We look for a longitudinal speed of sound of 10.126 km/s, to within 0.090 km/s, among 10 crystals that contain vanadium, calculating the candidates one by one with PBEsol in Quantum ESPRESSO. For every candidate we already know the mean atomic mass, given in the following table.

| candidate | structure | mean atomic mass (u) |
|---|---|---|
| Ta2VB6 | R-3m | 53 |
| NbV3 | Fm-3m | 61 |
| VRuSb | half-Heusler | 91 |
| NbVFe2Sb2 | P-4m2 | 83 |
| Ta2VN3 | R32 | 76 |
| TaV2 | cubic Laves | 94 |
| Ti2VCN2 | I4/mmm | 31 |
| VW3N4 | P-6m2 | 82 |
| VRe | CsCl type | 119 |
| VSiGe | I4mm | 51 |

To choose the next candidate, we rely on a trend seen in earlier results for crystals that contain vanadium: a higher mean atomic mass mostly comes with a lower longitudinal speed of sound.

Our first choice is VW3N4. Its longitudinal speed of sound is 6.919 km/s. Since this falls short, the next candidate should have a lower mean atomic mass. We take Ti2VCN2, with 31 u, and get 10.083 km/s. So this is the crystal in question, and no further candidates need to be checked.